For 12 films with (11-20) faces, the band gap is calculated successively with r2SCAN+D3(BJ) in the unnamed plane-wave code until one is found with a value of 2.59 eV, within 0.10 eV. For each candidate the mean nearest-neighbour distance is known from prior calculations, as set out below.

| candidate | crystal structure | film | mean nearest-neighbour distance (Å) |
|---|---|---|---|
| Li5NCl2(11-20) | R-3m | 7.2 Å | 2.08 |
| MoSi2(11-20) | P6_222 | 6.1 Å | 2.50 |
| Ag(11-20) | P6_3/mmc | 4.3 Å | 2.83 |
| LiCuS(11-20) | P6_3/mmc | 5.8 Å | 2.26 |
| GaHgSbTe(11-20) | R3m | 8.9 Å | 2.66 |
| LiTaO3(11-20) | R3c | 10.3 Å | 1.89 |
| ZnGeO3(11-20) | R-3 | 5.0 Å | 1.85 |
| ScGaCu2O4(11-20) | P-3m1 | 7.7 Å | 1.87 |
| ScInCdO4(11-20) | R3m | 8.5 Å | 2.08 |
| Ti6NO2(11-20) | P-31m | 5.1 Å | 2.00 |
| ZnAlInO4(11-20) | R3m | 6.6 Å | 1.89 |
| Zn2BeTeSe2(11-20) | P3m1 | 8.0 Å | 2.32 |

Among films with (11-20) faces, previous calculations indicate that a larger mean nearest-neighbour distance generally accompanies a smaller band gap. The search is directed accordingly.

1. Starting with Ag(11-20), the calculated band gap amounts to 0.00 eV.
2. Since the value falls short of the target, the search turns to a crystal with a smaller mean nearest-neighbour distance, namely Li5NCl2(11-20) (2.08 Å). The result is 2.02 eV.
3. A straight line through the last two results places the target at a mean nearest-neighbour distance of about 1.87 Å. Among the remaining candidates, ScGaCu2O4(11-20) comes nearest, with 1.87 Å, and gives 1.25 eV.
4. The result for ScGaCu2O4(11-20) moved away from the target, contrary to the rule of thumb, which shows that the mean nearest-neighbour distance does not determine the outcome alone. The search continues nonetheless. As the result is too low, ZnGeO3(11-20) is chosen next, its mean nearest-neighbour distance of 1.85 Å being smaller. It produces 2.67 eV.

The result matches the target of 2.59 eV, so this crystal is the one sought, found after four runs.